For ZnTe (zinc blende), the refractive index depends on the share of Zn replaced by Be. Runs with r2SCAN in the unnamed code find the share of Zn replaced by Be that gives 2.651, within 0.009. Only the settings 0, 25, 50, 75 and 100 % can be computed.

The first run, at 75 %, gives 2.668.
The result lies above the target. A second run at 100 % is needed to find the direction. It gives 2.623.
Between 75 % and 100 % there is no further setting. The target 2.651 lies between their results. Neither is within the tolerance. We report 75 % as the closest, with 2.668. A straight line through the two results gives about 84 %.